Which of 12 films that contain tin has a band gap of 1.237 eV, within 0.050 eV? The band gap is calculated with PBE in GPAW, one candidate at a time. For each candidate, the mean nearest-neighbour distance is already known from previous calculations:

```
candidate          crystal structure                    film  mean nearest-neighbour distance (Å)
Zn2Ga9Sn(010)                      –  8 Å, Zn at the surface                               2.6146
Ga3Sn(010)                        Cm                   5.2 Å                               2.6164
Li2MgGe2Sn(11-20)                R3m                   4.5 Å                               2.6819
GeSn2C(11-20)                    R3m                   7.9 Å                               2.3000
Sn2PbS3(10-10)                 P-3m1                   3.6 Å                               2.5699
AgSn2(111)                  fluorite                   3.9 Å                               2.9035
Li2AgSn(110)                   F-43m                   7.0 Å                               2.7338
BaSnF6(11-20)                    R-3                   3.8 Å                               2.0772
CdSnS3(11-20)                    R-3                   9.9 Å                               2.4791
ZnSnO3(10-11)                    R-3                   8.9 Å                               2.0037
SiSnC2(11-20)                 P6_3mc                   6.7 Å                               1.9074
Ge2Sn3(100)                   P4/mbm                  12.0 Å                               2.9234
```

Earlier data on films that contain tin show a tendency that helps here. Those with a larger mean nearest-neighbour distance mostly have a smaller band gap, and the next candidate is chosen accordingly.

First calculated is Ge2Sn3(100), and the result is 0.000 eV.

Because this is too low, we try Li2MgGe2Sn(11-20), which has a smaller mean nearest-neighbour distance (2.6819 Å), and obtain 0.374 eV.

The last two points, on a straight line, reach the target at a mean nearest-neighbour distance near 2.1246 Å. The nearest candidate still untried is BaSnF6(11-20) (2.0772 Å), which gives 5.537 eV.

Joining the last two results by a straight line, the target falls at a mean nearest-neighbour distance of roughly 2.5808 Å. Among those left, Sn2PbS3(10-10) with 2.5699 Å is nearest, and its result is 0.566 eV.

A linear estimate through the last two results gives a mean nearest-neighbour distance of about 2.5034 Å. Next is CdSnS3(11-20), with 2.4791 Å, the closest among the remaining candidates. The result is 1.229 eV.

The search ends with this crystal, after five runs.